We seek the thickness of a film with (10-10) faces at which the mean nearest-neighbour distance of In3Sb2As (P-3m1) equals 2.8361 Å to within 0.0060 Å. The calculations use PBEsol as implemented in VASP. Runs are limited to 3.5, 7.1, 10.6 and 14.2 Å, and no intermediate settings are available.

A first calculation is made at 7.1 Å and gives 2.8115 Å. This is too low, and a single run does not show which way to go, so a second run is made at 10.6 Å. It gives 2.8326 Å. The result is within the tolerance of the target value, so no further runs are needed.